# Adjusting pressure to reach a set mean nearest-neighbour distance for SiO2 (P3_121)

Task: find the pressure at which the mean nearest-neighbour distance of SiO2 (P3_121) reaches 1.619 Å, within 0.001 Å. Calculations use MACE-MPA-0 in MACE. Runs can only be made at the following settings: 0, 3, 6 and 9 GPa.

At 0 GPa, the first calculation yields 1.626 Å. Status: the value is too high. It is known that pressure usually brings the atoms closer together. Setting 3 GPa lies on the side this indicates, and its result is 1.623 Å. Fitting a straight line to the last two results puts the target near 7.0 GPa. A run at 6 GPa, the nearest available setting, yields 1.619 Å. This is within tolerance of the target, and the search ends.

Below is the complete list of runs, in the order in which they were performed.

| pressure (GPa) | mean nearest-neighbour distance (Å) |
|---|---|
| 0 | 1.626 |
| 3 | 1.623 |
| 6 | 1.619 |